**Searching crystals of two elements for a crystal with the wanted density**

Among 12 crystals of two elements, I look for one with a density of 2.768 g/cm³, within 0.400 g/cm³, calculating one candidate at a time with LDA in GPAW 26.7.0. Here is the known mean atomic mass of every candidate.

| candidate | structure | mean atomic mass (u) |
|---|---|---|
| SnSb | rock salt | 120 |
| Ta2S | P4/mmm | 131 |
| MgTe | wurtzite | 76 |
| TaN | NiAs type | 97 |
| MoSe2 | P6_3/mmc | 85 |
| InTe | rock salt | 121 |
| KBr | rock salt | 60 |
| ScF3 | ReO3 type | 25 |
| PbTe | CsCl type | 167 |
| YHg | CsCl type | 145 |
| BAs | CsCl type | 43 |
| FeO | rock salt | 36 |

I let earlier results for crystals of two elements guide the choice. In those, the density is mostly higher where the mean atomic mass is higher.

1. My first calculation is for InTe and gives 7.142 g/cm³.
2. Too high, so I move to a lower mean atomic mass. KBr has 60 u and comes out at 3.049 g/cm³.

It falls within the tolerance, so this crystal is the one, found after two runs.